Fermi velocity of TaSe2 (R-3m) as a function of strain along [1-100] under uniaxial stress

At which strain along [1-100] under uniaxial stress does TaSe2 (R-3m) reach a Fermi velocity of 4.63 ×10⁵ m/s, within 0.01 ×10⁵ m/s? This is determined by calculations with LDA in GPAW. Crystal structures were relaxed with r2SCAN+D3(BJ) before these calculations. Calculations are available only at 0, +0.8, +1.6 and +2.4 %.

At 0 %, the first calculation yields 4.78 ×10⁵ m/s. +0.8 % is run second. The first run used an extreme setting and gave too high a value, which leaves only settings on one side. The value for +0.8 % is 4.69 ×10⁵ m/s. From the last two points, a straight line predicts the target at about +1.33 %. Running at +1.6 %, the nearest available value, gives 4.63 ×10⁵ m/s. That lies within the tolerance, so no further runs are made.